The question is which biaxial strain in the (010) plane brings the density of states near the Fermi level of WS3 (Imma) to 0.43 states/eV per atom, within 0.01 states/eV per atom. It is answered with GFN1-xTB in tblite. The data set covers -1, 0, +1 and +2 % and no other settings.

We start at 0 %. This gives 0.47 states/eV per atom.

Too high. A single run gives no direction, so we try −1 %. The result is 0.43 states/eV per atom.

This matches the target of 0.43 states/eV per atom within the tolerance. The search stops after two runs.